## Adjustment of strain along [110] under uniaxial stress for a prescribed density of MgSe (rock salt)

Calculations with PBEsol in Quantum ESPRESSO were used to determine the strain along [110] under uniaxial stress at which the density of MgSe (rock salt) reaches 4.17 g/cm³, within 0.01 g/cm³. No settings other than -1.5, 0, +1.5 and +3 % were considered in the calculations.

A first run is made at 0 %. It gives 4.24 g/cm³.
The next run used +3 %, which gave 4.17 g/cm³. This setting was chosen on the side indicated by physics, since stretching a crystal usually lowers its density and the preceding value was too high.
This value lies within the tolerance, so the search was concluded after two runs.